**Selecting by elastic constant C12 among crystals of space group R3m**

Among 11 crystals of space group R3m, I wanted to find one with an elastic constant C12 of 34 GPa, allowing 6 GPa. Rather than calculating all of them, I computed the elastic constant C12 with PET-OMat-S in UPET for one candidate after another. Earlier calculations provide the volume per atom of every candidate, and I collect them here.

```
candidate    volume per atom (Å³)
Nb4W3                        17.9
Sc4GaN5                      14.1
B4AsPN2                       9.3
Al4PN3                       12.6
Al2InB2N5                     9.7
Si3GePbC5                    12.3
Si8GeC                       18.6
Al4GaSb5                     30.2
Mn2NiAuAs2                   17.4
MgHg4Te2Se3                  32.5
GeS                          21.1
```

Earlier results for crystals of space group R3m show that those with a larger volume per atom mostly have a lower elastic constant C12. I use this to guide the choice of the next candidate.

A first calculation, for Al2InB2N5, gives 220 GPa.

As the value is too high, I went on to MgHg4Te2Se3, whose volume per atom of 32.5 Å³ is larger. The calculation gives 29 GPa.

With this, I have found the crystal sought. The search took two runs.